The task is to find the thickness of a film with (10-10) faces that brings the minimum direct gap of CdTe (wurtzite) to 1.9 eV, within 0.1 eV. Each run is a calculation with WC in GPAW. All crystal structures had been optimized with PBEsol before the calculations. The allowed settings are 4, 7.9, 11.9 and 15.8 Å, and no others.

At 15.8 Å, the calculation gives 1.1 eV. A first result below the target at the outermost setting leaves only one direction open. The search therefore turns to 7.9 Å and finds 1.5 eV. The direction is correct. The step was too small, so we try 4 Å. This gives 1.9 eV. This lies within the tolerance, so we are done.